To find a crystal among 11 crystals that contain magnesium with an elastic constant C12 of 60.26 GPa to within 2.00 GPa, sequential MACE-MPA-0 calculations were carried out in MACE. The following table lists the candidates together with their formation energy, taken from earlier calculations.

| candidate | formation energy (eV/atom) |
|---|---|
| SrLi2MgAsPO8 (P3) | −2.4872 |
| Mg3SiSe (P3m1) | −0.3262 |
| CaMg4Sc (P-6m2) | −0.0255 |
| MgCu2SiO4 (P-3m1) | −1.5218 |
| La3Mg (Cu3Au type) | −0.0235 |
| Mg3Si2GeAs6 (P31m) | −0.1762 |
| MgAg4Sn (F-43m) | −0.0355 |
| MgAlAu2 (P6_3/mmc) | −0.4913 |
| MgHg3S3O (P3m1) | −0.5450 |
| Mg4ZnS5 (I4/m) | −1.2407 |
| MgZnO2 (P-4m2) | −2.1650 |

Among crystals that contain magnesium, a higher formation energy had mostly gone with a lower elastic constant C12 in earlier results, and this was used to select the next candidate.

The first candidate was SrLi2MgAsPO8, with a calculated elastic constant C12 of 63.93 GPa.

The result exceeded the target, so a candidate with a higher formation energy was calculated next. For MgZnO2, with −2.1650 eV/atom, the result was 60.47 GPa.

The search among crystals ended here, as this candidate matched the target within the tolerance.